Tuning the mean nearest-neighbour distance of KNaI2 (R-3m) by biaxial strain in the (0001) plane

This section locates, by r2SCAN calculations in VASP 6.6.1, the biaxial strain in the (0001) plane for which the mean nearest-neighbour distance of KNaI2 (R-3m) equals 3.3503 Å within 0.0040 Å. Calculations are available only at -3, -1.5, 0, +1.5 and +3 %.

At 0 %, the first calculation yields 3.3328 Å. The value so far is too low. Since stretching a crystal usually moves its atoms apart, the next run used +1.5 %, which gave 3.3505 Å. The target of 3.3503 Å is thus met within the tolerance, and the search stops here.